MnGeS2 (C2/m): finding the biaxial strain in the (001) plane that gives the wanted mean nearest-neighbour distance

At which biaxial strain in the (001) plane does the mean nearest-neighbour distance of MnGeS2 (C2/m) reach 2.6112 Å, within 0.0007 Å? I answered this with PBE calculations in VASP. Runs are possible at -1.5, -1, -0.5 and 0 % and at no other settings.

Starting at 0 %, I get 2.6163 Å. The result so far is too high. Since stretching a crystal usually moves its atoms apart, I moved to -1 %, which gives 2.6063 Å. A straight line through the last two runs reaches the target at about -0.51 %. The nearest setting available is -0.5 %, which gives 2.6113 Å. That is within the tolerance, so the search ends here.